Calculations with PBEsol in VASP 6.6.1 were run to find the biaxial strain in the (100) plane that brings the volume per atom of Si5GeN8 (Pm) to 10.661 Å³, within 0.020 Å³. For this search, the permitted settings are -2.4, -1.6, -0.8 and 0 % and no others.

The search begins at 0 %, which gives 10.773 Å³.

Because stretching a crystal usually gives it more volume, a value that is too high calls for a move toward -0.8 %. The run there gives 10.667 Å³. With this, the search is complete after two runs.